Biaxial strain in the (001) plane needed for a chosen volume per atom in MgZn3O4 (Pmm2)

The volume per atom of MgZn3O4 (Pmm2) should come to 12.230 Å³, within 0.009 Å³. I search over the biaxial strain in the (001) plane, with PBE in VASP. The available settings are -1.5, -0.75, 0, +0.75 and +1.5 %, and nothing in between.

I start at 0 %. It gives 12.332 Å³. So far the result is too high. I know that stretching a crystal usually gives it more volume. That points to −0.75 %, and there I got 12.281 Å³. A linear estimate gives about −1.50 %. I take −1.5 %, the nearest setting, and get 12.224 Å³. This result is within the tolerance, so no further runs are needed.